At which pressure does the lattice parameter a of HfN (rock salt) come to 4.484 Å, to within 0.002 Å? This is answered here by PBEsol calculations using SIESTA. Runs are limited to the following settings: 0, 1.5, 3 and 6 GPa.

The first run, at 1.5 GPa, gives 4.492 Å. So far the value is too high. It is known that pressure usually shortens the lattice parameters, and the search is therefore moved to 3 GPa, where 4.485 Å results. The target of 4.484 Å is thus reached within the tolerance, and the search ends here.